Calculations with PBEsol in VASP are used to find which of 9 crystals that contain niobium reaches a minimum direct gap of 1.6 eV, within 0.1 eV. We go through the candidates one by one. The mean nearest-neighbour distance of each candidate has been calculated before. These results are collected below.

| candidate | structure | mean nearest-neighbour distance (Å) |
|---|---|---|
| Y2TaNbO8 | P2 | 1.973 |
| YNbO4 | C2/m | 1.965 |
| NbInPt | half-Heusler | 2.683 |
| LiNbBr6 | R-3 | 2.539 |
| K3TaNb2O9 | Amm2 | 2.096 |
| ScNb2GaO8 | C222 | 1.952 |
| Ca2NbAlO6 | P4/mmm | 2.032 |
| NaNbS2 | P6_3/mmc | 2.559 |
| NbGaO4 | C2/m | 1.884 |

For crystals that contain niobium, earlier results suggest a pattern. Where the mean nearest-neighbour distance is larger, the minimum direct gap is mostly smaller. We let this guide the search. The search opens with NaNbS2, whose minimum direct gap turns out to be 1.4 eV. The value is below the target. We therefore choose LiNbBr6, which has a smaller mean nearest-neighbour distance of 2.539 Å, and obtain 1.3 eV. For LiNbBr6 the value went the wrong way, although the rule of thumb said otherwise. The mean nearest-neighbour distance alone does not decide the outcome, and we continue. We are below the target, so the next crystal should have a smaller mean nearest-neighbour distance. Ca2NbAlO6 fits, with 2.032 Å, and gives 1.7 eV. This is within the tolerance of the target, so this crystal is the one we were looking for.